### The biaxial strain in its plane that gives In3Se2S (single layer) a chosen band gap

The question here is at which biaxial strain in its plane the band gap of In3Se2S (single layer) reaches 1.89 eV, within 0.01 eV. It is answered with rSCAN calculations in VASP. Structural relaxation was done separately, with r2SCAN, prior to the calculations reported here. Calculations for this entry are available only at 0, +0.5, +1 and +1.5 %.

The opening run is made at 0 % and comes out at 1.98 eV. Too high at the extreme setting, so the next run moves inward. At +0.5 % the result is 1.89 eV. The value is close enough to the target of 1.89 eV, which ends the search after two runs.